For W2MoSe3S3 (single layer), the strain along the line at right angles to a shortest lattice vector under uniaxial stress is changed until the minimum direct gap is 2.37 eV, within 0.01 eV. All runs are done with HSE06@PBE in GPAW 26.7.0. The structures used here were relaxed with PBEsol before these calculations were made. Only the values -1.2, 0, +1.2 and +2.4 % can be sampled in the calculations.

At 0 %, the first run gives 2.34 eV. The value is too low. A second run, at +1.2 %, is needed to see which way to go. It gives 2.28 eV. The last step went the wrong way. The next run is at -1.2 %, on the other side, and gives 2.39 eV. None of the available settings fits. The target of 2.37 eV lies between the results of the neighbouring settings -1.2 % and 0 %. Neither is close enough. The best is -1.2 %, which gives 2.39 eV. By a straight line, the target would be reached at about -0.7 %.